### Crystals of space group Pm with a chosen band gap

Which of these 9 crystals of space group Pm has a band gap of 1.70 eV, within 0.09 eV? The band gap is calculated with rSCAN in GPAW, one candidate at a time. All calculations start from structures that had already been relaxed with r2SCAN. Below is the mean atomic mass of each candidate, known beforehand.

```
candidate   mean atomic mass (u)
Ta2NbVO10                   47.6
Al2GaInP4                   45.3
Al6As5P                     47.3
Cd6TeSe3S2                  91.9
ZrTi3Si3Ge                  49.0
SiGe2                       57.8
Ta3WSi2Ge2                 116.0
Zn4SeS3                     54.6
Sc3InO6                     34.6
```

As a guide, earlier results show that crystals of space group Pm with a higher mean atomic mass mostly have a smaller band gap.

The search starts with Sc3InO6, which gives 3.30 eV. That is above the target. Next comes SiGe2, with a higher mean atomic mass of 57.8 u, and it gives 0.71 eV. From a straight line through the last two points, the target corresponds to a mean atomic mass of roughly 48.9 u. Among the remaining crystals, ZrTi3Si3Ge with 49.0 u comes closest. It gives 0.00 eV. This does not follow the rule of thumb: ZrTi3Si3Ge moves away from the target. Other factors besides the mean atomic mass play a part, so more candidates are tried. To bring the value up, a crystal with a lower mean atomic mass is needed. Al6As5P, with a mean atomic mass of 47.3 u, gives 1.69 eV. That matches 1.70 eV within the tolerance, so this crystal is the one sought, found after four runs.